Calculations with EAM in LAMMPS 22 Jul 2025 search 11 crystals that contain platinum for a mean nearest-neighbour distance of 2.857 Å, within 0.010 Å. One candidate is calculated at a time.

The mean atomic mass of each candidate is already known. It is listed below.

| candidate | mean atomic mass (u) |
|---|---|
| Co2Ni2Pt (R3m) | 86.1 |
| Ni4PdPt2 (R3m) | 104.5 |
| Fe5Co6Pt (Pmmm) | 69.0 |
| Al7Pt3 (Im-3m) | 77.4 |
| FeNiCu5Pt (Amm2) | 78.4 |
| Pd2Pt3 (R-3m) | 159.6 |
| AgAu5Pt6 (I4mm) | 188.6 |
| Ni8Pd3Pt (C2/m) | 82.0 |
| Au3Pt5 (I4/mmm) | 195.8 |
| Co4NiCu5Pt2 (Pmm2) | 83.5 |
| CoPt (R-3m) | 127.0 |

Earlier results for crystals that contain platinum show that those with a higher mean atomic mass mostly have a larger mean nearest-neighbour distance. This trend guided the choice of candidates.

The search begins with Al7Pt3, which gives 2.542 Å. The value is too low. The search moves to a higher mean atomic mass. AgAu5Pt6, with 188.6 u, gives 2.766 Å. The result is below the target. So the next candidate has a higher mean atomic mass: Au3Pt5, at 195.8 u. It gives 2.864 Å. This crystal is therefore the one sought.